The task is to find which of 10 crystals of three elements has a minimum direct gap of 3.913 eV, within 0.200 eV. We calculate the minimum direct gap for one candidate at a time with PBE+D3 in SIESTA. Structure relaxation was done beforehand, using PBEsol. Each candidate comes with a known mean atomic mass, listed below.

```
candidate  structure  mean atomic mass (u)
LuPO4       I4_1/amd                 44.99
Ga5InP6           Cm                 54.11
Si2GeN4       P2_1/m                 26.40
MgGeN2          P3m1                 31.24
Zn2TeSe          R3m                 84.33
Ga3AsP2         P3m1                 57.67
MgSiO3          C2/c                 20.08
NaAgO         I4/mmm                 48.95
SbPO4         P2_1/m                 36.12
Mg4CdO5         Immm                 28.96
```

We can use a trend from earlier results here. For crystals of three elements, those with a higher mean atomic mass mostly have a smaller minimum direct gap.

1. For NaAgO, the first crystal we try, the result is 1.487 eV.
2. The value is below the target, so we go to a lower mean atomic mass. Si2GeN4, with 26.40 u, gives 3.871 eV.

Its value is close enough to 3.913 eV, which makes it the crystal we wanted. The search took two runs.